### What biaxial strain in the (001) plane gives BaCaNb2O6 (P4/mmm) the volume per atom we want?

The aim is to find the biaxial strain in the (001) plane that gives BaCaNb2O6 (P4/mmm) a volume per atom of 13.570 Å³, within 0.030 Å³. This is worked out with a series of calculations using PET-OMat-S in UPET. The possible settings are -3, -2, -1 and 0 %. Runs at other values are not an option.

To begin with, a run at 0 % gives 13.783 Å³.

Physics gives a clear hint here, since stretching a crystal usually gives it more volume. As the value so far is too high, the next step is -1 %, which yields 13.586 Å³.

With this result inside the tolerance, the search is complete after two runs.